For NaMoO2 (R-3m), find the biaxial strain in the (0001) plane that gives a Fermi velocity of 5.880 ×10⁵ m/s, within 0.030 ×10⁵ m/s. Method PBE, program CP2K 2026.2. Only -1.2, 0, +1.2 and +2.4 % are available as settings.

Start at 0 %, giving 6.068 ×10⁵ m/s. Too high, and the direction is not yet known, so a second run at +2.4 %: 5.734 ×10⁵ m/s. A straight line through the last two runs reaches the target near +1.4 %. The nearest available setting is +1.2 %, which gives 5.897 ×10⁵ m/s. The target of 5.880 ×10⁵ m/s is met within tolerance, so the search stops here.